Searching among crystals of 5 elements for a crystal with a chosen volume per atom

Target for this search: a volume per atom of 16.55 Å³, within 0.90 Å³, among 12 crystals of 5 elements. Candidates are calculated in turn with PBEsol in VASP.

Below, each candidate is listed with its known mean atomic mass.

```
candidate              mean atomic mass (u)
Rb3Ga4TlTe4Se4 (C222)                  97.9
Ca3Cu3SbAsP (P-6)                      59.8
Al2GaInSb2As2 (Pm)                     79.0
Cs2SnPbBr5Cl (Amm2)                   102.7
CsRbNaScF6 (F-43m)                     40.0
CsRbSI3Br3 (R3m)                       96.8
NaLaTiSnO6 (P4/mmm)                    42.4
CuAgHgSiS4 (I-4)                       66.0
Ba2CaTi4PbO12 (I4mm)                   45.3
ScHfVW2Mo (Cm)                        123.0
Al3GaInAs2P3 (Pm)                      50.8
Mg2ZnCdS3O (Pm)                        42.3
```

Guiding the choice is a rule from earlier results for crystals of 5 elements: a higher mean atomic mass mostly comes with a larger volume per atom.

The first candidate is Ca3Cu3SbAsP, with a volume per atom of 18.88 Å³.

Too high. Next is Al3GaInAs2P3, whose mean atomic mass of 50.8 u is lower, with a result of 22.28 Å³.

The result for Al3GaInAs2P3 moved away from the target, against the rule of thumb, so mean atomic mass is not all that counts. The search goes on. Since the result is above the target, CsRbNaScF6 is chosen next for its lower mean atomic mass of 40.0 u. Its result is 16.41 Å³.

The search is complete after three runs, since this crystal meets the target.